## Pressure required for a target change in volume per atom in CuInS2 (I-42d)

At which pressure does the change in volume per atom of CuInS2 (I-42d) reach -6.407 %, within 0.200 %? This is answered with PBEsol calculations in GPAW. The available settings are limited to 1.5, 3, 4.5 and 6 GPa.

The search begins at 3 GPa, with a result of -3.523 %.
Too high. With one run the direction is unknown, so a second run is made at 1.5 GPa: -1.845 %.
From a straight line through the two latest results, the target is expected near 5.6 GPa. At 6 GPa, the nearest setting available, the result is -6.454 %.
The target is -6.407 %, and this result is within tolerance. The search ends after three runs.